**A screen of crystals that contain nitrogen by elastic constant C33**

The aim is to find, among 13 crystals that contain nitrogen, a crystal whose elastic constant C33 is 135 GPa to within 20 GPa. Candidates were calculated one after another using MACE-MPA-0 in MACE 0.3.16. For each candidate, the formation energy has already been calculated. These values are collected below.

```
candidate   structure  formation energy (eV/atom)
MgGeN2          I-42d                     -0.6157
HfMoN            P3m1                     -0.7716
Y4AlN5           R-3m                     -1.5162
YTlGe2N4          I-4                     -0.2678
Li2PbAsN       P4/mmm                     -0.1019
Zr3HfW2N6       P-3m1                     -0.9377
YAlN2            R-3m                     -1.2799
HfV4CN4           R3m                     -1.0571
Ti2TaCN2         P3m1                     -0.9834
Zr3CN2         I4/mmm                     -1.5180
Ta5Cr5N12        P321                     -0.7778
Ga2In2Sb3N        R3m                      0.0527
Ti2NbN3        I4/mmm                     -1.5080
```

Among crystals that contain nitrogen, a higher formation energy has in earlier results mostly gone together with a lower elastic constant C33, and the search makes use of this.

The value obtained for Li2PbAsN, the starting candidate, is 96 GPa. The next candidate is YTlGe2N4, selected for its lower formation energy of -0.2678 eV/atom, since the previous value was too low. Its result is 121 GPa. This is the crystal that was looked for, and the search concludes after two runs.